The task is to find the biaxial strain in the (0001) plane at which ScGaN2 (R-3m) has a strain normal to the plane of -0.483 %, within 0.050 %. For this, calculations are made with PBEsol in the unnamed code. The choice of settings is limited, since a run can be set up only at -1, -0.5, +0.5 and +1 %.

A value of 0.487 % is found in the first run, which is made at -1 %. The result obtained so far is too high. This can be corrected by using the fact that a crystal that is stretched in a plane usually gets thinner across it. On that basis -0.5 % is chosen, giving 0.244 %. By a linear estimate through the last two points, about +1.00 % would be needed. The run is therefore made at +1 %, the nearest available setting, and gives -0.480 %. The difference from the target, -0.483 %, is now within the tolerance, so the search can be ended.